Finding a crystal with a set minimum direct gap among crystals that contain arsenic

Out of 13 crystals that contain arsenic, we wanted the one whose minimum direct gap is 1.24 eV, give or take 0.05 eV. Each candidate was calculated in turn with LDA+SOC, using GPAW. The structures were not relaxed with the same method. That step had been done with PBEsol beforehand.

Before starting, we already had the mean atomic mass for all candidates, given in the following table.

| candidate | structure | mean atomic mass (u) |
|---|---|---|
| Al4As3P | Amm2 | 45.46 |
| Ga3AsP2 | P3m1 | 57.67 |
| AlGa3As2P2 | Cm | 55.99 |
| AlGa5As6 | P3m1 | 68.76 |
| AlIn3As2P2 | Cm | 72.90 |
| Al2GaAs3 | P3m1 | 58.08 |
| Al2Ga2AsP3 | P3m1 | 45.16 |
| Al3AsP2 | P3m1 | 36.30 |
| AlInAs2 | P-4m2 | 72.91 |
| Al2GaAsP2 | Cm | 43.43 |
| Ga2AsP | P3m1 | 61.34 |
| Al2In2AsP3 | P3m1 | 56.43 |
| Ga4As3P | Amm2 | 66.83 |

A helpful pattern from earlier work on crystals that contain arsenic is that those with a higher mean atomic mass mostly have a smaller minimum direct gap. We can use that to decide which candidate to try. I started with AlInAs2, which gives 0.39 eV. That is too low, so the next candidate should have a lower mean atomic mass: Al2In2AsP3, with a mean atomic mass of 56.43 u. It gives 1.14 eV. A linear estimate from the last two runs gives a mean atomic mass of roughly 54.23 u. The nearest crystal still available is AlGa3As2P2 (55.99 u), with a result of 1.08 eV. Against expectation, the result for AlGa3As2P2 is further from the target. The mean atomic mass is evidently not the whole story, so the search continues. Since the value falls short, the next candidate is Al4As3P, whose mean atomic mass of 45.46 u is lower. The result is 1.22 eV. This crystal is the answer, since its result is within the tolerance of the target.